Tuning the lattice parameter c of Si3GeSn2 (I-4m2) by pressure

Search over pressure for Si3GeSn2 (I-4m2). Target lattice parameter c: 17.3223 Å within 0.0100 Å. Each run is a PBEsol calculation in VASP. The choice is limited to 0, 1, 2 and 3 GPa. Runs at other settings are not possible.

The search starts at 0 GPa, which gives 17.5578 Å.

Current value: too high. Since pressure usually shortens the lattice parameters, the search moves toward 1 GPa. The run at 1 GPa gives 17.4764 Å.

By a straight line through the last two results, the target lies near 2.9 GPa. 3 GPa is the closest setting available. It yields 17.3267 Å.

The value is within the tolerance. The target was 17.3223 Å. Runs made: three runs.

Each run from the steps above is listed here. The order is the order of the runs.

| pressure (GPa) | c (Å) |
|---|---|
| 0 | 17.5578 |
| 1 | 17.4764 |
| 3 | 17.3267 |